Among 10 crystals of space group Pmn2_1, one with a bulk modulus of 34.8 GPa, within 4.0 GPa, is sought. Calculations use PET-MAD-S 1.6+D3(BJ) in UPET, for one candidate at a time. The volume per atom of each candidate is known from earlier calculations. The values are listed below.

```
candidate   volume per atom (Å³)
ZrTiPt2Si2                  15.4
WMoSe3S                     20.1
NbVO5                       13.0
LiAgH2                      10.4
Sn2BrN                      22.6
Cd2TeSe                     31.3
In2SeS                      25.2
NbIr2BiS8                   20.5
In4Se3S                     28.6
Sb2SeSI2                    31.0
```

In earlier results for crystals of space group Pmn2_1, the volume per atom and the bulk modulus mostly move in opposite directions. A larger volume per atom thus points to a lower bulk modulus. This guides the choice.

First comes Sb2SeSI2. Its result is 20.5 GPa.

Since the result is too low, In4Se3S comes next. Its volume per atom of 28.6 Å³ is smaller. The calculation gives 29.4 GPa.

A straight line through the last two results puts the target at a volume per atom of about 27.1 Å³. Of the crystals left, In2SeS comes nearest, with 25.2 Å³. It gives 33.3 GPa.

The crystal matches the target within the tolerance. The search ends.